Using SevenNet with SevenNet-0, we determine the pressure at which the volume per atom of W2MoTeO12 (Pmmm) comes to 14.17 Å³, allowing a tolerance of 0.02 Å³. Runs are limited to 0, 1.5, 3 and 4.5 GPa, and no intermediate settings are available.

We begin at 0 GPa, which gives 14.24 Å³. So far the value is too high. It is known that pressure lowers the volume per atom. The search therefore moves to 1.5 GPa, which gives 14.13 Å³. Between the neighbouring settings 0 GPa and 1.5 GPa the result passes the target of 14.17 Å³, but neither of them falls within the tolerance. Of the two, 1.5 GPa comes closest, with 14.13 Å³. Interpolating linearly, the target would be reached at about 1.0 GPa.